The task was to find which of 9 crystals that contain ruthenium had a Fermi velocity of 3.96 ×10⁵ m/s, within 0.10 ×10⁵ m/s. The Fermi velocity was calculated with vdW-DF-cx in SIESTA 5.4.2 for one candidate at a time. Earlier calculations had given the mean nearest-neighbour distance for each candidate, as shown in the following table.

\begin{tabular}{lrr}
\hline
candidate & structure & mean nearest-neighbour distance (Å) \\
\hline
HfRu & CsCl type & 2.787 \\
FeRu & CsCl type & 2.538 \\
TaRuWMo & F-43m & 2.726 \\
AlRu & NiAs type & 2.565 \\
RuMo & R-3m & 2.738 \\
NiRu3 & Immm & 2.448 \\
PdRuO2 & R-3m & 2.028 \\
TiRu & CsCl type & 2.646 \\
Al2RhRu & P4/mmm & 2.590 \\
\hline
\end{tabular}

Earlier results for crystals that contain ruthenium showed that those with a larger mean nearest-neighbour distance mostly had a higher Fermi velocity, and this was used to guide the choice of candidates. I started with PdRuO2, which gave 3.28 ×10⁵ m/s. Because the result was too low, the search turned to a larger mean nearest-neighbour distance. NiRu3, with a mean nearest-neighbour distance of 2.448 Å, gave 3.39 ×10⁵ m/s. The value was too low. The next candidate therefore had a larger mean nearest-neighbour distance: FeRu, with 2.538 Å, which gave 3.87 ×10⁵ m/s. The result was within the tolerance, so this crystal was the one looked for.